**Finding the thickness of a film with (11-20) faces that gives Zr2S (CdI2 type) a chosen work function**

At which thickness of a film with (11-20) faces does the work function of Zr2S (CdI2 type) reach 3.138 eV, within 0.004 eV? Calculations with HISS in the unnamed code answer this. The crystal structures were relaxed beforehand with r2SCAN. The search is limited to the settings 3.5, 7, 10.6 and 14.1 Å, since runs are possible there and nowhere else.

The search starts at 7 Å. The result is 3.243 eV.
The value is too high. With only one run the direction is unknown, so the next run is at 3.5 Å. It gives 3.648 eV.
This went the wrong way. The search turns to the other side, at 10.6 Å, which gives 3.151 eV.
The target is still ahead in the same direction. The next run is at 14.1 Å. It gives 3.140 eV.
This is within the tolerance, and the search ends after four runs.